# Locating a target lattice parameter c for AlGa6Sb7 (Imm2) by scanning the pressure

For AlGa6Sb7 (Imm2), the pressure giving a lattice parameter c of 5.976 Å within 0.009 Å is sought through LDA calculations in CP2K. We considered exclusively the values 0, 1.5, 3 and 6 GPa.

We start at 0 GPa and obtain 6.054 Å. The value so far is too high. Since pressure usually shortens the lattice parameters, the next run uses 1.5 GPa and gives 6.003 Å. Further along, at 3 GPa, the result is 5.958 Å. Between the adjacent settings 1.5 GPa and 3 GPa, the results enclose the target of 5.976 Å. Neither lies within the tolerance, however. The best available setting is 3 GPa, giving 5.958 Å. A linear estimate puts the target at roughly 2.4 GPa.